Goal: find which of 10 crystals that contain selenium has a band gap of 1.6 eV, within 0.1 eV. We calculate the band gap one candidate at a time with evGW@r2SCAN in VASP. The crystal structures were relaxed beforehand with r2SCAN.

Known mean atomic mass values for the candidates:

| candidate | mean atomic mass (u) |
|---|---|
| TlCu2BSe4 (I-4) | 82 |
| LaNbSe4 (I4_1/a) | 91 |
| ZnBeTeSe (Pmm2) | 70 |
| CuBSe2 (I-42d) | 58 |
| CdSe (wurtzite) | 96 |
| Cd3HgSe4 (Cm) | 107 |
| MgZnSe2 (R3m) | 62 |
| ZnAlAsSe (R3m) | 62 |
| MgCdSeS (Pmm2) | 62 |
| AlCdAsSe (R3m) | 73 |

For crystals that contain selenium, past results show mean atomic mass and band gap mostly moving in opposite directions: a higher mean atomic mass, a smaller band gap. That steers the search.

1. First candidate: CuBSe2, with a band gap of 2.2 eV.
2. Too high, so we chose ZnBeTeSe, with a higher mean atomic mass of 70 u. It gives 2.9 eV.
3. The result for ZnBeTeSe goes against the guide, so there is more at play than mean atomic mass. We keep going. Since the value exceeds the target, the next candidate is LaNbSe4, whose mean atomic mass is higher at 91 u. Its result is 2.1 eV.
4. Drawing a straight line through the two latest points suggests a mean atomic mass near 104 u. So next is Cd3HgSe4 (107 u): 0.9 eV.
5. A straight line through the last two results puts the target at a mean atomic mass of about 98 u. Of those left, CdSe (96 u) is closest, and it gives 1.6 eV.

That matches 1.6 eV within the tolerance, so this is our crystal.